# Matching a target volume per atom within a set of crystals that contain erbium

Which of 15 crystals that contain erbium has a volume per atom of 13.13 Å³, within 0.50 Å³? To find out, we calculate the volume per atom for one candidate after another with PET-OMat-S in UPET 0.3.1.

The following table lists the mean atomic mass of all candidates, which is already available.

| candidate | mean atomic mass (u) |
|---|---|
| ErYCu2 (Heusler) | 95.81 |
| LiErHg2 (Heusler) | 143.84 |
| ErNbO4 (I-4m2) | 54.03 |
| ErNi2B2C (I4/mmm) | 53.05 |
| ErNbC2 (R-3m) | 71.05 |
| ErNbMo4 (F-43m) | 107.33 |
| ErVO4 (I4_1/amd) | 47.03 |
| ErYCdAg (F-43m) | 119.11 |
| ErMg2 (P6_3/mmc) | 71.96 |
| Er2H2C (I-4m2) | 69.71 |
| ErAl3 (Cu3Au type) | 62.05 |
| ErTaO4 (I-4m2) | 68.70 |
| LiErTa (P6_3/mmc) | 118.38 |
| ErYNi2Sb2 (P-4m2) | 102.85 |
| ErScGaAu (F-43m) | 119.73 |

The choice is guided by a pattern seen in earlier results for crystals that contain erbium: a higher mean atomic mass mostly comes with a larger volume per atom.

1. Starting with ErTaO4, the volume per atom is 14.75 Å³.
2. The target lies below this value. The next crystal should have a lower mean atomic mass, and ErNbO4, at 54.03 u, is chosen. Its result is 14.91 Å³.
3. For ErNbO4 the result went away from the target despite its mean atomic mass, a reminder that the rule of thumb is only rough. The search continues. Because the result is too high, we choose ErVO4 next, whose mean atomic mass of 47.03 u is lower. Its value is 13.46 Å³.

This is the crystal we were looking for, so the search ends here, after three runs.